The question addressed here is which biaxial strain in the (001) plane yields a density of 5.683 g/cm³ for SrNbO3 (cubic perovskite), within 0.008 g/cm³. It is answered by r2SCAN calculations in VASP. The settings accessible to the calculations are restricted to -1, -0.5, 0, +0.5 and +1 %.

The initial run is performed at 0 % and gives 5.761 g/cm³. The last value was found to be too high. This points to the side of +1 %, because stretching a crystal usually lowers its density, and a value of 5.682 g/cm³ was obtained with that setting. Since the deviation from 5.683 g/cm³ is within the tolerance, this setting was accepted and the search was terminated after two runs.